I looked for a crystal among 17 crystals that contain potassium whose effective electron mass is 0.46 mₑ, allowing 0.02 mₑ either way, using LDA in SIESTA 5.4.2 on one candidate at a time. Below is the band gap of each candidate, taken from earlier calculations.

```
candidate   structure  band gap (eV)
CsK2Cl3          C2/m            4.9
K2BaS2          P-3m1            2.8
K8Si3SnO12         Pm            3.2
Cs5KCl6          C2/m            5.2
K4SiSnO6       P2_1/m            2.9
KInTe2         I4/mcm            0.8
KLiS           P4/nmm            3.3
KHF2           I4/mcm            7.3
KNaLi2Te2        Pmma            2.1
KBa2BrO6        Fm-3m            1.4
KMgHBr2          Pmmm            3.9
KBiS2            R-3m            1.4
K8SiSn3O12         Pm            2.4
K2Zn3TeN2      P6/mmm            0.8
KTl2Bi3S6        C2/m            0.6
K4Mg4SbAs3       I4mm            1.2
K2Mg2SbAs        Imma            1.3
```

Earlier results for crystals that contain potassium show that those with a larger band gap mostly have a larger effective electron mass. I use this to guide the choice.

For K8Si3SnO12, the first candidate, I get 0.53 mₑ.

The result is too high. Next is K8SiSn3O12, whose band gap is smaller at 2.4 eV, and it gives 0.45 mₑ.

I stopped here, since this crystal fits the target of 0.46 mₑ.